Which of 13 crystals that contain caesium comes to a refractive index of 1.49, within 0.02, was determined through successive PBEsol calculations in VASP, one candidate per run.

The minimum direct gap of each candidate is known from earlier calculations and is listed in the following table.

| candidate | minimum direct gap (eV) |
|---|---|
| Cs2PdBr4 (P4/mmm) | 1.4 |
| CsClO4 (P4_2/nmc) | 5.7 |
| Cs2PtCl4 (P4/mmm) | 2.1 |
| Cs2NaBiBr6 (Fm-3m) | 3.2 |
| CsRbAg4I6 (Amm2) | 2.2 |
| CsKMgS2 (P-4m2) | 2.3 |
| CsReO4 (I4_1/amd) | 4.2 |
| CsPH2O4 (P2_1) | 5.4 |
| CsKSiF6 (F-43m) | 7.1 |
| CsRbAgSbCl6 (F-43m) | 2.3 |
| CsKCl2 (Cmcm) | 4.6 |
| CsSbP2O8 (P-3) | 3.3 |
| CsSrBr3 (cubic perovskite) | 4.4 |

The choice was guided by earlier results for crystals that contain caesium, in which a larger minimum direct gap usually accompanied a lower refractive index.

Starting with CsPH2O4, the calculation gives a refractive index of 1.57.

Since the value exceeds the target, the next candidate is CsClO4, whose minimum direct gap is larger at 5.7 eV. Its result is 1.49.

This crystal is therefore the one that was sought, and the search ended there.